Control of the shortest interatomic distance of AlN (wurtzite) by the uniaxial strain along z

The shortest interatomic distance of AlN (wurtzite) should reach 1.882 Å, within 0.001 Å. The uniaxial strain along z needed for this is found from LDA calculations in the unnamed plane-wave code. Calculations are available only at the following settings: 0, +0.6, +1.2, +1.8, +2.4 and +3 %.

The first run, at 0 %, gives 1.876 Å. The value so far is too low. Since stretching a crystal usually moves its atoms apart, the next run uses +1.8 %, which gives 1.885 Å. The last two runs, joined by a straight line, meet the target at about +1.20 %. The run at +1.2 %, the nearest available, gives 1.882 Å. This is within the tolerance, which ends the search after three runs.

The complete sequence of runs is summarised below.

| strain (%) | shortest distance (Å) |
|---|---|
| 0 | 1.876 |
| 1.8 | 1.885 |
| 1.2 | 1.882 |